Using UPET with PET-OMat-S, candidates among 14 crystals of space group I-4m2 are calculated one by one until one has an elastic constant C33 of 67.14 GPa, within 10.00 GPa. Each candidate already has a calculated volume per atom. These are:

```
candidate  volume per atom (Å³)
KMnRuAs2                  21.64
Al5As3P2                  22.43
TaSi2BiO8                 11.82
Zn2CdSe2S                 24.33
CrMoC                     11.40
CaLiGaP2                  18.75
CaGaCuP2                  18.28
TiNbCoSi2                 14.55
CaMnFeP2                  14.71
GdCoAgB2                  13.02
Al3As2P                   22.61
Si5Ge2C3                  14.13
Ta2Nb2CN2                 12.26
AlIn2Sb2P                 30.88
```

Among crystals of space group I-4m2, a larger volume per atom mostly goes with a lower elastic constant C33, according to earlier results. The choice follows this. For Ta2Nb2CN2, taken first, the elastic constant C33 is 582.69 GPa. Since the value is too high, a crystal with a larger volume per atom is chosen next. This is AlIn2Sb2P, with 30.88 Å³, and it gives 68.71 GPa. This crystal fits the target, and the search ends after two runs.